## Search over pressure for a set mean nearest-neighbour distance in CuPd (CsCl type)

PBEsol calculations in the unnamed code are used to find the pressure that gives CuPd (CsCl type) a mean nearest-neighbour distance of 2.5459 Å. A result within 0.0040 Å counts as a match. Runs are available only at 0, 5, 10 and 20 GPa.

The first run, at 0 GPa, gives 2.5647 Å. So far the result is too high. Since pressure usually brings the atoms closer together, the search moves to 5 GPa. The value there is 2.5432 Å. The result meets the target within the tolerance. No further runs are needed. The setting for exactly 2.5459 Å is about 4.37 GPa, by interpolation between runs.